**Searching elemental crystals for a target density of states near the Fermi level**

This search goes through 9 elemental crystals looking for a density of states near the Fermi level of 0.32 states/eV per atom, within 0.02 states/eV per atom. We run PBE+D3(BJ) in Quantum ESPRESSO on one candidate at a time.

For each candidate, the mean nearest-neighbour distance is known from calculations done before. The values are:

```
candidate  structure  mean nearest-neighbour distance (Å)
Se              Pbam                               2.6155
P               Cmce                               2.2283
S               Cmmm                               2.5410
Sn          I4_1/amd                               3.0295
Cu               hcp                               2.5073
K                bcc                               4.4747
Al               hcp                               2.8027
Sb               hcp                               3.2752
Ag               hcp                               2.8829
```

Among elemental crystals, a larger mean nearest-neighbour distance has mostly gone with a higher density of states near the Fermi level in earlier results, so that is our guide here.

1. Our first calculation, for Se, gives 0.47 states/eV per atom.
2. Too high. Going to a smaller mean nearest-neighbour distance, we tried P (2.2283 Å) and got 0.04 states/eV per atom.
3. A linear estimate from the last two results points to a mean nearest-neighbour distance near 2.4804 Å. The nearest remaining candidate is Cu (2.5073 Å), which gives 0.32 states/eV per atom.

With that, we have found the crystal we wanted, and no further candidates need checking.